At which biaxial strain in the (0001) plane does the mean nearest-neighbour distance of NbWS4 (P-6m2) reach 2.4399 Å, within 0.0007 Å? Calculations with PBE+D3(BJ) in VASP are used to find out. For this, the options are 0, +0.5, +1 and +1.5 %, with nothing outside that list.

Run one is at 0 % and comes out at 2.4346 Å. +1 % comes next, because the value is too low and stretching a crystal usually moves its atoms apart. This run gives 2.4419 Å.

A linear estimate from the last two runs points to about +0.73 %. The closest setting we can use is +0.5 %, and it gives 2.4382 Å. None of the available settings works. Results for +0.5 % and +1 % lie on either side of 2.4399 Å, and there is no setting in between. Of the two, +0.5 % is closer at 2.4382 Å, and a straight-line estimate reaches 2.4399 Å at about +0.73 %.

Below is a summary of all runs, in the same order in which they were carried out.

| strain (%) | mean nearest-neighbour distance (Å) |
|---|---|
| 0 | 2.4346 |
| 1 | 2.4419 |
| 0.5 | 2.4382 |